**Screening crystals of space group I-4m2 that contain nitrogen for a target formation energy**

Using VASP 6.6.1 with PBE, I went through 12 crystals of space group I-4m2 that contain nitrogen one at a time to find one with a formation energy of -0.658 eV/atom, within 0.030 eV/atom.

From earlier calculations, the volume per atom of each candidate is already known:

| candidate | volume per atom (Å³) |
|---|---|
| AlGa2SbN2 | 16.405 |
| La3Ti2N3O4 | 13.486 |
| Ga8P5N3 | 17.182 |
| YAlIn2N4 | 12.544 |
| Ti2Mo2CN | 12.752 |
| Al3As2N | 18.171 |
| AlGa2As2N | 19.128 |
| GaCu2IN2 | 14.178 |
| AlIn2As2N | 22.521 |
| AlGa4N5 | 11.536 |
| AlCu2IN2 | 13.862 |
| In3Sb2N | 28.317 |

Guide for the choice: in earlier results for crystals of space group I-4m2 that contain nitrogen, those with a larger volume per atom mostly also have a higher formation energy. Starting with AlGa2As2N, the calculated formation energy is -0.177 eV/atom. That's too high, so next is a crystal with a smaller volume per atom: Ga8P5N3, at 17.182 Å³. It gives -0.229 eV/atom. Too high. Going to a smaller volume per atom, I picked GaCu2IN2 (14.178 Å³), which gives 0.368 eV/atom. With GaCu2IN2, the result moved off target despite its volume per atom. The search goes on. Since the result lies above the target, the next candidate should have a smaller volume per atom. This is AlGa4N5, with 11.536 Å³, and its calculation gives -0.646 eV/atom. That is the one. Finished after four runs.